At which pressure does the lattice parameter a of ZrHfPb2O6 (P4/mmm) come to 4.1161 Å, within 0.0030 Å? This is determined below with MACE-MPA-0+D3(BJ) in MACE. The settings considered here are restricted to 0, 3, 6 and 9 GPa.

A first calculation at 3 GPa gives 4.1371 Å. It is known that pressure usually shortens the lattice parameters. With the current value too high, the calculation was therefore repeated at 9 GPa, which yielded 4.0949 Å. A straight line through the last two runs reaches the target at about 6.0 GPa. The nearest available setting, 6 GPa, gives 4.1153 Å. With this value, the target of 4.1161 Å is met within the tolerance, so the search was ended after three runs.

The following table gathers every run reported here, in order of execution.

| pressure (GPa) | a (Å) |
|---|---|
| 3 | 4.1371 |
| 9 | 4.0949 |
| 6 | 4.1153 |